## Which of the crystals that contain germanium meets a target minimum direct gap

Calculations with LDA (VWN) in FLEUR MaX-R8.1 search 11 crystals that contain germanium for a minimum direct gap of 0.55 eV, within 0.05 eV, one candidate at a time. A prior relaxation with r2SCAN+rVV10 supplies the crystal structures for these calculations.

For every candidate, the mean atomic mass is available beforehand and appears in the table below.

```
candidate   structure  mean atomic mass (u)
CdGeO2         P4/nmm                 54.26
GeBiSb3S7        P3m1                 72.61
GeSe             Pnma                 75.80
Ge2TeSe        Pmn2_1                 87.96
GeS              P3m1                 52.34
Ge2SeS         Pmn2_1                 64.07
Ge4Se3S            Pm                 69.94
Ge4Te3Se           Pm                 94.04
Ge3SnTeSe3         Pm                 87.64
HgGeS            P3m1                101.76
Ge2Sb2Te5       P-3m1                114.09
```

The choice follows a trend from earlier results for crystals that contain germanium: those with a higher mean atomic mass mostly have a smaller minimum direct gap.

The first candidate is GeS, and its minimum direct gap is 1.58 eV. The value lies above the target, and Ge4Te3Se, with a higher mean atomic mass of 94.04 u, comes next. The calculation yields 0.43 eV. From the last two results, a linear estimate places the target at a mean atomic mass of about 89.69 u. We choose Ge2TeSe, whose mean atomic mass of 87.96 u is nearest, and obtain 0.57 eV. This matches the target of 0.55 eV, and the search stops after three runs.